Among 9 crystals of space group P3m1, one with a Debye temperature of 117 K within 10 K is sought. The calculations use MACE-MPA-0 in MACE 0.3.16, one candidate at a time.

From earlier calculations, mean nearest-neighbour distance is already known for each candidate:

| candidate | mean nearest-neighbour distance (Å) |
|---|---|
| TaSiN2 | 1.8545 |
| Zn2Cd2TeS3 | 2.4708 |
| TlAgSe2 | 2.6531 |
| AlGa2AsN2 | 2.0407 |
| Al2Ga4PN5 | 1.9660 |
| VW2Mo3C6 | 2.1675 |
| AlGaSbP | 2.4812 |
| MgZn5O6 | 1.9995 |
| RuMoSiC | 2.2519 |

For crystals of space group P3m1, earlier results indicate that Debye temperature mostly falls where mean nearest-neighbour distance is larger. The search uses this to pick candidates.

The search begins with VW2Mo3C6, which gives 646 K.

Too high. Next is AlGaSbP, whose mean nearest-neighbour distance of 2.4812 Å is larger, with a result of 311 K.

Since the result is above the target, TlAgSe2 is chosen next for its larger mean nearest-neighbour distance of 2.6531 Å. Its result is 121 K.

With this result the crystal that was looked for has been found.